# Selecting from crystals of space group P3m1 by density

Using GPAW with PBEsol, the workflow calculates the density of 13 crystals of space group P3m1 one by one until it finds a value of 7.970 g/cm³, within 0.300 g/cm³.

The following table lists the known mean atomic mass of each candidate.

```
candidate    mean atomic mass (u)
TaGaGeC                      83.8
Al2AsP                       40.0
NaCuCl2                      39.4
AgIrRuMo                    124.3
Y3AlIn2N6                    50.6
In2Ni2Au                    108.8
NbSiGeC                      51.4
Zn6Te5Se                     92.4
Al2In4Sb3P3                  81.0
LuZnAgP2                     82.0
NaAlTe2                      76.3
HgCdTe2                     142.1
Hg2TeSe                     151.9
```

In earlier results for crystals of space group P3m1, crystals whose mean atomic mass is higher mostly have a density that is higher, which serves as a guide for the selection. Starting the search, Al2AsP is calculated first and gives 3.057 g/cm³. Since the result lies below the target, a crystal with a higher mean atomic mass is taken next: Zn6Te5Se, at 92.4 u, which gives 5.713 g/cm³. A linear estimate based on the last two results points to a mean atomic mass of about 136.9 u, so HgCdTe2, whose mean atomic mass of 142.1 u is nearest among those left, is calculated next. It gives 6.892 g/cm³. This is too low, so the next candidate should have a higher mean atomic mass. The choice is Hg2TeSe, whose mean atomic mass is 151.9 u, and it gives 7.934 g/cm³. This crystal is therefore the one the search was looking for, and the search ends after four runs.